I want to know at what pressure the lattice parameter a of HfTiO4 (P-4m2) comes to 3.4706 Å, within 0.0020 Å, and I determine this from r2SCAN calculations run in GPAW 26.7.0. Runs are available only at 0, 3, 6 and 12 GPa.

My first setting was 0 GPa, which gives 3.4830 Å. Status: the value is too high. From physics, pressure usually shortens the lattice parameters. I therefore ran 3 GPa next, which returned 3.4706 Å. This is close enough to the target of 3.4706 Å, and the search ends after two runs.